Using UPET with PET-OMat-S, I determine which of 12 films that contain magnesium has a surface energy of 0.81 J/m², to within 0.05 J/m², by calculating one candidate after another.

Known values of the mean nearest-neighbour distance, from earlier calculations, for each candidate:

```json
[
  {"candidate": "MgCuO3(0001)", "crystal structure": "R-3", "film": "4.6 Å", "mean nearest-neighbour distance (Å)": 1.9348},
  {"candidate": "Mg2ZnNiSn2(11-20)", "crystal structure": "R3m", "film": "8.7 Å", "mean nearest-neighbour distance (Å)": 2.6105},
  {"candidate": "KMgAs(11-20)", "crystal structure": "P6_3mc", "film": "8.9 Å", "mean nearest-neighbour distance (Å)": 2.8179},
  {"candidate": "MgSiP2(10-10)", "crystal structure": "R-3m", "film": "7.1 Å", "mean nearest-neighbour distance (Å)": 2.3850},
  {"candidate": "MgGeN2(100)", "crystal structure": "Pna2_1", "film": "13.9 Å", "mean nearest-neighbour distance (Å)": 1.8906},
  {"candidate": "MgCd3Te4(11-20)", "crystal structure": "R3m", "film": "4.6 Å", "mean nearest-neighbour distance (Å)": 2.7760},
  {"candidate": "Mg3TeSeS(11-20)", "crystal structure": "P3m1", "film": "10.6 Å", "mean nearest-neighbour distance (Å)": 2.5284},
  {"candidate": "Mg2SiSnN4(100)", "crystal structure": "I-4", "film": "7.1 Å", "mean nearest-neighbour distance (Å)": 1.8628},
  {"candidate": "MgO(001)", "crystal structure": "rock salt", "film": "8.4 Å", "mean nearest-neighbour distance (Å)": 2.1199},
  {"candidate": "MgZn2SeS2(100)", "crystal structure": "I-4m2", "film": "8.0 Å", "mean nearest-neighbour distance (Å)": 2.3561},
  {"candidate": "MgCd2AsP(11-20)", "crystal structure": "P3m1", "film": "4.2 Å", "mean nearest-neighbour distance (Å)": 2.6144},
  {"candidate": "CaMg(11-20)", "crystal structure": "R-3m", "film": "7.4 Å", "mean nearest-neighbour distance (Å)": 3.3148}
]
```

Among films that contain magnesium, a larger mean nearest-neighbour distance has mostly gone with a lower surface energy in earlier results. I let this guide my choice.

My first calculation is for MgCd2AsP(11-20). It gives 0.43 J/m². The last value is too low. I continue with MgSiP2(10-10), whose mean nearest-neighbour distance of 2.3850 Å is smaller, and get 0.83 J/m². This crystal is the one I was looking for, so the search ends here.